Using PBE in VASP 6.6.1, we went through 8 crystals that contain manganese one candidate at a time, looking for one with a maximum atomic spin moment of 3.7 μB, within 0.1 μB. The volume per atom of each candidate is known from earlier calculations and is listed below.

| candidate | volume per atom (Å³) |
|---|---|
| NaMnF3 (cubic perovskite) | 14.72 |
| MnPd3SiGe (Pnma) | 14.67 |
| Nb6Mn16Ge7 (Fm-3m) | 13.42 |
| MnFe2CoNi2 (P2/m) | 11.69 |
| MnFe10Cu4Ge5 (R-3m) | 11.96 |
| Mn5Al5Ni3 (R3m) | 13.01 |
| YMn4C4 (P4_2/nmc) | 9.29 |
| Lu2MnGa8 (P4/mmm) | 18.13 |

For crystals that contain manganese, earlier results indicate that the maximum atomic spin moment is mostly larger where the volume per atom is larger. We rely on this when choosing candidates.

Calculating NaMnF3 first, we find a maximum atomic spin moment of 4.6 μB. Being above the target, this calls for a candidate with a smaller volume per atom. YMn4C4, at 9.29 Å³, gives 0.5 μB. A linear estimate from the two latest results points to a volume per atom around 13.53 Å³, and Nb6Mn16Ge7 (13.42 Å³) is the nearest candidate still left. It gives 1.8 μB. The result falls short of the target, which points to a larger volume per atom. We therefore take MnPd3SiGe (14.67 Å³) and obtain 3.5 μB. None of the candidates left untried has a volume per atom between 14.67 Å³ and 14.72 Å³, which is where the results and the search rule place the crystal we want. We therefore close the search without a match. Of all the crystals computed, MnPd3SiGe came nearest, at 3.5 μB.